**MgCd2Se3 (P3m1): adjusting the strain along [1-100] under uniaxial stress to reach a set minimum direct gap**

Problem: at which strain along [1-100] under uniaxial stress does the minimum direct gap of MgCd2Se3 (P3m1) reach 0.94 eV, within 0.01 eV? We answer this with PBE calculations in SIESTA. Calculations are available only at the following settings: 0, +1.5, +3 and +4.5 %.

A first calculation at 0 % returns 1.09 eV.

Our first choice was an extreme setting, and it produced a value that is too high. Only one side of the range is left to search. Running +1.5 % gives 1.04 eV.

Fitting a straight line to the last two results puts the target at roughly +4.5 %. Running at +4.5 %, the nearest setting, gives 0.92 eV.

With the target between the values for +1.5 % and +4.5 %, we choose +3 % in between and find 0.98 eV.

Here the search ends without success. The results for +3 % and +4.5 %, two neighbouring settings, bracket the target of 0.94 eV, and neither is close enough. We report +4.5 % as the closest, with 0.92 eV. A straight line between the two would reach the target at about +4.0 %.